The aim is the biaxial strain in the (001) plane at which the in-plane stress of Mg2ZnCdSeS3 (Cm) comes to -1.46 GPa, within 0.10 GPa. The runs use PBEsol in GPAW 26.7.0. Only the settings -2.4, -1.2, +1.2 and +2.4 % can be computed.

At -1.2 %, the first run yields -0.71 GPa. It is known that more stretching needs more tensile stress. The value so far is too high, so the search continues with -2.4 %, which yields -1.47 GPa. The result lies close enough to -1.46 GPa, within the tolerance, and the search is complete.